At which share of Cl replaced by I does the mean nearest-neighbour distance of Cs2HgPdCl6 (I4/mmm) reach 2.8963 Å, within 0.0200 Å? We answered this with calculations using SevenNet-0 in SevenNet. The available runs are restricted to 0, 16.7, 50, 83.3 and 100 %, and intermediate settings were not computed.

Starting at 0 %, we obtain 2.6396 Å.

With the first run at an extreme setting giving too low a value, there was only one way to go, and 50 % was run next, giving 2.7693 Å.

A linear estimate from the last two runs points to about 99 %. We used 100 %, as near to this as possible, and found 3.0045 Å.

From a straight line through the two latest points, the target should lie at about 77 %. The closest setting, 83.3 %, gives 2.9101 Å.

The result falls within the tolerance, so no further runs are needed. In total the search took four runs.